Screening crystals of four elements for a target mean nearest-neighbour distance

Which of 14 crystals of four elements has a mean nearest-neighbour distance of 2.1515 Å within 0.0300 Å? Mean nearest-neighbour distance is calculated one candidate at a time with SevenNet-0 in SevenNet. Each candidate with its mean atomic mass, known beforehand:

```
candidate    structure  mean atomic mass (u)
Hf2TiN2O        I4/mmm                  74.8
LiZr2GaO6       P4/mmm                  35.5
Au2PdPbO4        I-4m2                  96.4
ZrHfSi2O8           P2                  37.8
Ba3LaTa3O12        R3m                  67.7
Ga5Sb2AsP2          Cm                  72.9
CdSnSbP            R3m                  96.0
TiAlBi2O6       P4/mmm                  58.9
TaSnPb2O6       P4/mmm                  81.0
Li2Ga2SO3           Pc                  29.2
ZrSnPb2O6         I4mm                  72.0
Ba2TiSnO6         Amm2                  53.7
AlCoAgRu         F-43m                  73.7
Mg2ZrGeO6           R3                  30.8
```

Earlier results for crystals of four elements show that a higher mean atomic mass mostly goes with a larger mean nearest-neighbour distance. This guides the choice of candidates.

For ZrHfSi2O8, the first candidate, mean nearest-neighbour distance is 1.8131 Å. Since the target is undershot, the next candidate is Ba3LaTa3O12, whose mean atomic mass is higher at 67.7 u, and it returns 2.1104 Å. The last two results, joined linearly, point to a mean atomic mass of about 71.8 u. Of those left, ZrSnPb2O6 is closest (72.0 u). Result 2.1663 Å. Match found after three runs: this crystal meets 2.1515 Å within tolerance.